For NaCoO2 (R-3m), the maximum zone-centre phonon frequency without LO shift should come to 576.23 cm⁻¹, within 0.50 cm⁻¹. Calculations with PBEsol in Quantum ESPRESSO 7.5 determine the strain along [1-100] under uniaxial stress needed. Calculations are available only at the following settings: 0, +1, +2 and +3 %.

The first run, at 0 %, gives 579.21 cm⁻¹. Starting at an extreme setting gave a value above the target. The remaining candidates therefore all lie on one side, and +2 % is tried next. The result is 572.78 cm⁻¹. A straight line through the last two runs reaches the target at about +0.9 %. The nearest available setting is +1 %, which gives 575.99 cm⁻¹. With this value inside the tolerance, no further runs are needed.